## Selection of a crystal by density of states near the Fermi level from crystals that contain tantalum

Among 11 crystals that contain tantalum, one with a density of states near the Fermi level of 0.24 states/eV per atom, within 0.03 states/eV per atom, is sought. The density of states near the Fermi level is calculated for one candidate after another with PBE+rVV10L in VASP 6.6.1.

Earlier calculations give the following values of the mean nearest-neighbour distance for the candidates.

| candidate | structure | mean nearest-neighbour distance (Å) |
|---|---|---|
| TaWMoP3 | P-6 | 2.475 |
| TaCoNiRu | F-43m | 2.599 |
| TaB2 | P6/mmm | 2.006 |
| TaS2 | P6_3/mmc | 2.478 |
| Ba2TiTaO6 | P4/mmm | 2.185 |
| Ta3Pt5W2 | P4/mmm | 2.785 |
| TaNbN2 | P-6m2 | 2.210 |
| TaRu | CsCl type | 2.741 |
| Ta2Co3Ru3 | Pmmm | 2.630 |
| TaWTe2Se2 | P3m1 | 2.644 |
| TaMoN2 | Pmm2 | 2.200 |

It is known from earlier results for crystals that contain tantalum that the density of states near the Fermi level is mostly higher when the mean nearest-neighbour distance is larger. The search is directed accordingly.

1. The search starts with Ta2Co3Ru3, giving 1.07 states/eV per atom.
2. The value lies above the target. The next candidate, TaMoN2, has a smaller mean nearest-neighbour distance (2.200 Å) and yields 0.40 states/eV per atom.
3. A mean nearest-neighbour distance of about 2.097 Å is estimated for the target by a straight line through the last two points. Ba2TiTaO6, with 2.185 Å, comes nearest and yields 0.24 states/eV per atom.

This crystal matches the target of 0.24 states/eV per atom, and the search is stopped.